The question here is which biaxial strain in the (110) plane gives Hf3Ge2 (P4/mbm) a mean nearest-neighbour distance of 2.724 Å, within 0.002 Å, and we settled it with CHGNet 0.3.0 calculations in the chgnet package. Calculations are available only at -3, -2, -1 and 0 %, so the answer is limited to these settings.

At 0 %, the starting point, the result is 2.736 Å.

Given that stretching a crystal usually moves its atoms apart, a value that is too high points toward −1 %, and the run there gave 2.725 Å.

The result falls within the tolerance, so no further runs are needed. In total the search took two runs.